Among 13 crystals that contain copper, we searched for one with a maximum atomic spin moment of 3.164 μB, within 0.100 μB, calculating one candidate at a time with VASP 6.6.1 at the PBE level. The mean nearest-neighbour distance of each candidate is known from earlier calculations and is listed in the following table.

\begin{tabular}{lr}
\hline
candidate & mean nearest-neighbour distance (Å) \\
\hline
CoCuPt (P3m1) & 2.570 \\
FeCuPt2 (P4/mmm) & 2.669 \\
MgCdCu2O4 (Pm) & 2.002 \\
NiCu2Ru (P4/mmm) & 2.538 \\
Cu2SiO4 (I4\_1/amd) & 1.737 \\
Co3Cu5Ru2 (P-6m2) & 2.546 \\
MnFeNiCu (Pmmm) & 2.541 \\
Co5Cu (P-3m1) & 2.468 \\
Ti4AlCuSe8 (F-43m) & 2.427 \\
Fe2NiCu (P4/mmm) & 2.518 \\
NiCu2Ru (I4/mmm) & 2.573 \\
TaCo2Cu (P4/mmm) & 2.544 \\
MnCoCu3Pd3 (P-4m2) & 2.623 \\
\hline
\end{tabular}

In earlier results for crystals that contain copper, crystals with a larger mean nearest-neighbour distance mostly had a larger maximum atomic spin moment as well, which guides the selection here. For the first candidate, MgCdCu2O4, the calculation gives 0.617 μB. The value lies below the target, and the next candidate, NiCu2Ru (I4/mmm), has a larger mean nearest-neighbour distance of 2.573 Å. It yields 1.134 μB. Being too low, this led us to a candidate with a larger mean nearest-neighbour distance, namely FeCuPt2 (2.669 Å), for which the calculation gives 3.200 μB. This matches the target of 3.164 μB within the tolerance, so this crystal is the one in question.